For Nb6HgSn (Pm-3), I need the share of Nb replaced by Ta that brings the density to 9.87 g/cm³, within 0.30 g/cm³. The runs use PBE in VASP. I have no settings other than 0, 33.3, 50, 83.3 and 100 % to work with.

At 83.3 % the result is 14.59 g/cm³. Above the target. To find the direction, I add a run at 50 %. It gives 12.64 g/cm³. From a straight line through the last two runs: about 3 %. Next run at 0 %, the closest I can use. Result: 9.74 g/cm³. That is within the tolerance, so I stop here.